Aim: find the pressure at which FePd (CsCl type) has a volume per atom of 13.47 Å³, within 0.02 Å³. The runs use PBEsol in GPAW. We can run at 0, 1.5, 3 and 4.5 GPa and at no other settings.

A first calculation at 0 GPa comes out at 13.58 Å³. Because pressure lowers the volume per atom, and the current value is too high, 3 GPa is the setting to try next. It gives 13.37 Å³. By a linear estimate the target sits at about 1.6 GPa, so the next run is at the nearest available setting, 1.5 GPa. Result: 13.47 Å³. That is near enough to 13.47 Å³. Search finished after three runs.